### Selecting among crystals that contain nitrogen by longitudinal speed of sound

Which of 11 crystals that contain nitrogen has a longitudinal speed of sound of 8.2 km/s, within 0.2 km/s? The candidates were calculated one at a time with SevenNet-l3i5 in SevenNet to answer this.

For every candidate, the table below gives the mean atomic mass, which was known beforehand.

```
candidate	structure	mean atomic mass (u)
Hf4V2C3N3	Pm	74.49
Al5GaN6	P31m	24.06
AlN	zinc blende	20.49
TiIn2Co5N2	I4/mmm	60.02
ZrTa2NbN4	Cmmm	75.26
HfNbCN	P4/mmm	74.35
ZrHfNbN3	I4mm	67.44
YSc2N3	P-3m1	36.81
Ti4AlN5	R-3m	28.85
Hf3NbN4	Pm-3m	85.55
GaIn3N4	P-43m	58.78
```

The choice of candidates was guided by a trend seen earlier for crystals that contain nitrogen: where the mean atomic mass is higher, the longitudinal speed of sound is mostly lower.

Starting with HfNbCN, the calculation yields 6.6 km/s. The value is too low, which points to a crystal with a lower mean atomic mass, and GaIn3N4, whose mean atomic mass is 58.78 u, yields 5.7 km/s. The value for GaIn3N4 runs counter to the rule of thumb and moves away from the target, so the mean atomic mass alone does not settle the matter, and the search continues. Since the result lies below the target, the next candidate has a lower mean atomic mass. It is Ti4AlN5, at 28.85 u, and it gives 9.7 km/s. A linear estimate from the two latest results places the target near a mean atomic mass of 40.07 u, so YSc2N3, whose mean atomic mass of 36.81 u is the closest among those remaining, is next. It gives 8.3 km/s. That matches 8.2 km/s within the tolerance, so this crystal is the one being looked for.